The aim of this part of the work was to locate the thickness of a film with (001) faces for which the minimum direct gap of GeO2 (P4_12_12) equals 2.355 eV within a tolerance of 0.006 eV. The calculations were carried out with PBEsol in GPAW. The geometries underlying these results were relaxed with r2SCAN in a preceding step. Since runs are possible only at 5.4, 7.2, 9 and 10.8 Å, the answer is restricted to these values.

At 9 Å, the initial run gives 2.320 eV. The value is below the target, but a single point cannot reveal which way to move, so a further calculation at 7.2 Å was performed. It gives 2.354 eV. This is close enough to the target of 2.355 eV to fall within the tolerance, which ended the search.